Target: a volume per atom of 12.260 Å³ for Sr2TiMoO6 (I4/m), within 0.030 Å³. Setting: biaxial strain in the (110) plane. Method: PBEsol in SIESTA 5.4.2. Calculations are available only at -1, 0, +1 and +2 %.

At 0 %, the result is 12.072 Å³. The value so far is too low. Since stretching a crystal usually gives it more volume, the next run uses +2 %. It gives 12.424 Å³. A straight line through the last two points meets the target near +1.1 %. We take +1 %, the nearest setting, which gives 12.245 Å³. This value is close enough to 12.260 Å³. The search is complete after three runs.